Finding the biaxial strain in the (0001) plane that gives Ge3Sn (P-3m1) a chosen density

This section looks for the biaxial strain in the (0001) plane that gives Ge3Sn (P-3m1) a density of 5.336 g/cm³, allowing a tolerance of 0.009 g/cm³. The calculations were carried out with SevenNet-l3i5 in SevenNet 0.13.0. It should be said that runs could only be carried out at -1.6, -0.8, 0, +0.8 and +1.6 %, and no intermediate settings were considered.

The first run, at 0 %, gives 5.241 g/cm³. It is known that stretching a crystal usually lowers its density. As the result up to this point was too low, this pointed towards -1.6 %, which gave 5.335 g/cm³. The result is within the tolerance of the target, so the search finished after two runs.